# Pressure as a route to a target lattice parameter a in NiRuSi4 (R-3m)

Task: find the pressure that gives NiRuSi4 (R-3m) a lattice parameter a of 3.8710 Å, within 0.0050 Å. The answer comes from PET-OMat-S calculations done in UPET. Only 0, 2.5, 5 and 10 GPa are possible as settings for the runs.

The search starts at 10 GPa. The result is 3.8207 Å. The current result is too low, and pressure usually shortens the lattice parameters. The search therefore continues with 2.5 GPa, which gives 3.8909 Å. A straight line through the last two runs reaches the target at about 4.6 GPa. The nearest available setting is 5 GPa, which gives 3.8707 Å. That meets the target within the tolerance, so the search finishes with three runs.

The table below lists every run described above, in the order in which it was made.

```
pressure (GPa)	a (Å)
10	3.8207
2.5	3.8909
5	3.8707
```